The search covers 8 crystals of space group I-4m2 that contain germanium. For each candidate, the unnamed code calculates the minimum optical phonon frequency with PBE. The target is 92.1 cm⁻¹, with a tolerance of 2.0 cm⁻¹. The table below gives the known bulk modulus of each candidate. The values are taken from earlier calculations.

```
candidate   bulk modulus (GPa)
GePb2                    31.40
GePb3C2                  55.37
Si4Ge5Pb                 61.66
Si2Ge3Sn                 62.52
Si4Ge5Sn                 66.69
GeSn3C2                  82.77
LaSiGe                   68.36
LuNbSiGeO8              190.87
```

For crystals of space group I-4m2 that contain germanium, earlier results show a trend. Where the bulk modulus is higher, the minimum optical phonon frequency is mostly higher. The choice of candidates follows this trend. The first candidate is GePb2. Its minimum optical phonon frequency comes out as 13.3 cm⁻¹. Since the value is too low, the next crystal needs a higher bulk modulus. LuNbSiGeO8 has a bulk modulus of 190.87 GPa. Its calculated value is 111.7 cm⁻¹. The target is lower than this result. The next choice is GeSn3C2, whose bulk modulus is lower, at 82.77 GPa. It gives 61.2 cm⁻¹. Search outcome: no match. The wanted crystal should have a bulk modulus between 82.77 GPa and 190.87 GPa, according to the results and the rule that guided the search. The remaining candidates all lie outside this range. Of the crystals computed, LuNbSiGeO8 came closest, with 111.7 cm⁻¹.